**The density of CdSnO2 (P2_1/m) as a function of pressure**

We look for the pressure that brings the density of CdSnO2 (P2_1/m) to 7.101 g/cm³, to within 0.040 g/cm³, calculating with r2SCAN in VASP. The settings available for the runs were 0, 2, 4 and 8 GPa, and no others.

The first run, at 2 GPa, gives 6.574 g/cm³. The value so far is too low. Since pressure raises the density, the next setting should lie on the side that corrects this, so we try 4 GPa, which gives 6.759 g/cm³. Drawing a straight line through the last two results, we expect the target at about 7.7 GPa. The nearest setting we can use is 8 GPa. It gives 7.077 g/cm³. Since the result now agrees with the target within the tolerance, no further runs are needed.